Here it is shown how the biaxial strain in the (001) plane can be found at which the mean nearest-neighbour distance of GaInAg2Te4 (Ama2) equals 2.6874 Å to within 0.0008 Å. Each run is a calculation with PET-OMAD-S in UPET 0.3.1. For this question, the settings at which runs can be carried out are -2, -1, 0, +1 and +2 %, and no others.

The first run is made at 0 %, and a value of 2.6831 Å is obtained. A value that is too low has been obtained. As stretching a crystal usually moves its atoms apart, the next run is made at +1 %. This run yields 2.6872 Å. This is within the tolerance, so the search is complete.